### Searching crystals of three elements for a target refractive index

Which of 12 crystals of three elements has a refractive index of 2.866, within 0.050? We calculate the refractive index one candidate at a time with PBEsol in VASP. The table below lists the band gap of each candidate from earlier calculations.

| candidate | structure | band gap (eV) |
|---|---|---|
| ZnBeS2 | P-4m2 | 2.94 |
| MgHF | half-Heusler | 4.12 |
| PbTiO3 | Amm2 | 1.86 |
| K2PdO2 | Immm | 1.34 |
| Li3NbO8 | I-42m | 2.44 |
| TiSi3O8 | P-4 | 4.43 |
| Zn3BeTe4 | P3m1 | 1.55 |
| CaPb3F8 | Pm-3m | 4.43 |
| Al4GaP5 | Imm2 | 1.45 |
| SrZnF4 | P4/mmm | 3.94 |
| Ga2CS | P3m1 | 1.12 |
| MgZnS2 | R3m | 2.37 |

Earlier results for crystals of three elements show that those with a larger band gap mostly have a lower refractive index. We use this to guide the choice.

Our first calculation, for K2PdO2, yields 2.071.

The value falls short, and Ga2CS (band gap 1.12 eV, which is smaller) comes next, giving 2.866.

So this crystal is the one we look for, found after two runs.